# Biaxial strain in the (100) plane needed for a chosen mean nearest-neighbour distance in TiO2 (P4_2/mnm)

The aim here is to find the biaxial strain in the (100) plane at which TiO2 (P4_2/mnm) has a mean nearest-neighbour distance of 1.9102 Å, to within 0.0020 Å. The runs were done with LDA in SIESTA 5.4.2. Bear in mind that we can only look at -3, -1.5, 0, +1.5 and +3 %, since those are the settings for which runs can be done here.

At 0 %, the starting point, the result is 1.9327 Å. The value so far is too high. Since stretching a crystal usually moves its atoms apart, the next setting to try is -1.5 %, which gives 1.9215 Å. A straight-line estimate through the last two runs lands at about -3.0 %. Since -3 % is the nearest available setting, that was run next, giving 1.9109 Å. The search is finished: the result lies within the tolerance, reached in three runs.

The following table gathers the runs described above, listed in the sequence in which they were made.

| strain (%) | mean nearest-neighbour distance (Å) |
|---|---|
| 0 | 1.9327 |
| -1.5 | 1.9215 |
| -3 | 1.9109 |